Determination of the biaxial strain in the (0001) plane at which Na3Sb (P6_3/mmc) attains a target volume per atom

The aim was to find the biaxial strain in the (0001) plane for which the volume per atom of Na3Sb (P6_3/mmc) equals 29.146 Å³ to within 0.080 Å³. To this end, PBEsol calculations were run with Quantum ESPRESSO. For this search, computations are limited to the settings -0.8, 0, +0.8 and +1.6 %.

The search was started at −0.8 %. The result was 28.504 Å³.

A value that is too low has been obtained up to this point. Since stretching a crystal usually gives it more volume, the setting 0 % is selected next, and the result is 28.921 Å³.

The last two results, joined by a straight line, place the target at about +0.43 %. At +0.8 %, the nearest setting available, 29.342 Å³ was obtained.

Between 0 % and +0.8 %, which are neighbours among the available settings, the target of 29.146 Å³ is passed, but neither of their results falls within the tolerance. The result closest to the target is that of +0.8 %, with 29.342 Å³. By a straight line between the two results, the target would be reached at about +0.43 %.